We ask at which biaxial strain in the plane normal to [001] the volume per atom of ZnS (wurtzite) reaches 19.80 Å³, within 0.01 Å³, and answer with PBE calculations in the unnamed plane-wave code. We restrict the search to -2.77, -1.34, -1.22, -0.57, 0 and +1.14 %, since these are the only settings at which a run is possible.

We begin at 0 %, which gives 20.18 Å³. The value so far is too high. Since stretching a crystal usually gives it more volume, we move to -1.34 %, which gives 19.80 Å³. With this value inside the tolerance, the search is complete after two runs.